Calculations with PBEsol, performed in VASP, are used to locate the biaxial strain in the (0001) plane at which CaCN2 (R-3m) has a band gap of 3.457 eV, within 0.009 eV. Within this study, a crystal can be computed at -0.75, 0, +0.75 and +1.5 % only.

A first calculation at 0 % yields 3.511 eV. The result is too high. To learn which way the value moves, a second calculation is made at -0.75 %, which returns 3.569 eV. Drawing a straight line through the last two points places the target near +0.70 %. The run is made at +0.75 %, the nearest possible setting, and returns 3.454 eV. The value is acceptably close to 3.457 eV, and no further runs are required.